Search for the share of Te replaced by S at which Zn2TeSe (P2) reaches a set lattice parameter a

The question is at which share of Te replaced by S the lattice parameter a of Zn2TeSe (P2) reaches 6.65 Å, within 0.02 Å. I answer it with PBEsol calculations in VASP. My calculations are restricted to the settings 0, 33.3, 66.7 and 100 %, so I cannot evaluate any value in between.

Run 1 is at 0 %. It gives 7.12 Å. Because the starting setting was already at the edge of the range and its result was too high, the search can only move in one direction. I take 66.7 % and obtain 6.89 Å. The direction was right, but the step too short. At 100 %, further on, the result is 6.66 Å. This is close enough to 6.65 Å, so no further run is needed.